## Finding the share of C replaced by Ge that gives SnC (zinc blende) its desired lattice parameter a

Calculations with PBEsol, performed in GPAW, are used to locate the share of C replaced by Ge at which SnC (zinc blende) has a lattice parameter a of 6.1168 Å, within 0.0500 Å. Calculations are available only at the following settings: 0, 25, 50, 75 and 100 %.

Starting at 50 % gives a value of 5.5684 Å. This is too low, and a single run does not show which way to go, so a second run is made at 25 %. It gives 5.3026 Å. The change was in the wrong direction, and the next calculation is placed on the other side, at 100 %. The result is 6.1091 Å. With this result inside the tolerance, the search is complete after three runs.